At which pressure does the mean nearest-neighbour distance of Sr2ZrNbO6 (P4/mmm) reach 2.15 Å, within 0.01 Å? I answer this question with calculations using PET-MAD-S 1.6 in UPET 0.3.1. Calculations are available only at the following settings: 0, 3, 6 and 12 GPa.

The run at 0 GPa, with which I began, gives 2.20 Å. The search has so far produced a value that is too high. As pressure usually brings the atoms closer together, the setting to try next is 6 GPa. Its result is 2.18 Å.

On a linear estimate from the last two runs, the target lies at about 15.0 GPa. The next run was therefore at 12 GPa, which is as close as the settings allow, and it gives 2.16 Å. This meets the target of 2.15 Å within the tolerance, which concludes the search.